Dependence of the band gap of LaClO (P4/nmm) on the biaxial strain in the (001) plane

At what biaxial strain in the (001) plane does the band gap of LaClO (P4/nmm) come to 4.099 eV, within 0.010 eV? To find out, calculations were run with PBE in VASP 6.6.1. Calculations are available only at the settings -3, -1.5, 0, +1.5 and +3 %.

Starting at -1.5 %, the calculation produces 4.026 eV.

This is too low. A single run does not show which way the setting should move, so a second run is made at +1.5 %. It gives 4.169 eV.

A linear estimate from the last two results places the target near 0.0 %. The closest setting that can be used is 0 %, and it yields 4.099 eV.

That result is within the tolerance, and the search is complete after three runs.

The complete sequence of runs is shown in the table that follows, from first to last.

\begin{tabular}{lr}
\hline
strain (\%) & band gap (eV) \\
\hline
-1.5 & 4.026 \\
1.5 & 4.169 \\
0 & 4.099 \\
\hline
\end{tabular}